The aim here is to find the biaxial strain in the (0001) plane for which AlWN2 (P3m1) has a density of 8.700 g/cm³, to within 0.020 g/cm³. Calculations were carried out with SevenNet 0.13.0 at the SevenNet-0 level. Runs are available at -1.5, 0, +1.5 and +3 % and at no other settings.

The first run, at 0 %, gives 8.523 g/cm³. The current value is too low. As stretching a crystal usually lowers its density, the appropriate next setting is −1.5 %, and this yields 8.711 g/cm³. This lies within the tolerance, and the search ends here. An interpolation of the results places the exact target of 8.700 g/cm³ at about −1.41 %.